Picking a crystal with a set minimum direct gap from crystals that contain oxygen

Among 12 crystals that contain oxygen, we look for one with a minimum direct gap of 1.9 eV, within 0.1 eV, calculating each candidate separately with PBE in Quantum ESPRESSO 7.5. Earlier calculations give the formation energy for every candidate, as shown in the table.

| candidate | structure | formation energy (eV/atom) |
|---|---|---|
| Li2H2SO | Pm | -1.068 |
| Cu3AgO2 | R-3m | -0.347 |
| MgZn6O7 | Imm2 | -1.583 |
| BaSc2SnO6 | R3 | -2.762 |
| Ti2Sn3O10 | Cmmm | -2.124 |
| LiZr2BiO6 | P4/mmm | -2.384 |
| CaHfAl2O6 | Imm2 | -3.083 |
| TaNbAl2O8 | C2/m | -2.803 |
| GaInSnO5 | P2/m | -1.667 |
| MgGa2O4 | R3m | -2.094 |
| LiYTeO | P3m1 | -1.859 |
| MgZn2CdO4 | Amm2 | -1.567 |

Among crystals that contain oxygen, a higher formation energy mostly goes with a smaller minimum direct gap, according to earlier results. The search uses this to choose the next candidate.

For MgZn2CdO4, the first candidate, the calculated minimum direct gap is 0.8 eV.

Too low. A lower formation energy should help, so LiZr2BiO6 (-2.384 eV/atom) comes next and yields 2.4 eV.

A linear estimate from the last two results places the target near a formation energy of -2.129 eV/atom. The closest remaining candidate is Ti2Sn3O10 (-2.124 eV/atom), which yields 1.7 eV.

The search ends here without a match. From the results so far and the rule that guided the search, the wanted crystal should have a formation energy between -2.384 eV/atom and -2.124 eV/atom, but none of the untried candidates falls in that range. The closest result came from Ti2Sn3O10, at 1.7 eV.